At which biaxial strain in the (001) plane does the in-plane stress of C (diamond) come to -25.477 GPa, within 2.000 GPa? This was determined from r2SCAN calculations in VASP. Apart from -2, -1, +1 and +2 %, no settings are accessible to the runs.

A first calculation was made at +1 %, giving 11.591 GPa.

The value so far is too high. Since more stretching needs more tensile stress, the next run uses -2 %, which gives -25.953 GPa.

This falls within the tolerance, so the search is complete after two runs.